This section finds, by PBEsol calculations in VASP 6.6.1, the biaxial strain in the (100) plane at which the volume per atom of YNi (Pnma) comes within 0.020 Å³ of 19.617 Å³. Calculations are available only at 0, +0.75, +1.5 and +2.25 %.

Run 1: 0 %, result 19.317 Å³. It is known that stretching a crystal usually gives it more volume. As the value so far is too low, the search continued with +1.5 %. The result was 19.527 Å³. A straight line through the last two results puts the target near +2.14 %. At +2.25 %, the nearest setting available, the value is 19.627 Å³. This satisfies the tolerance for the target value 19.617 Å³, and the search ends after three runs.

All runs described above are listed below in the order in which they were carried out.

```
strain (%),volume per atom (Å³)
0,19.317
1.5,19.527
2.25,19.627
```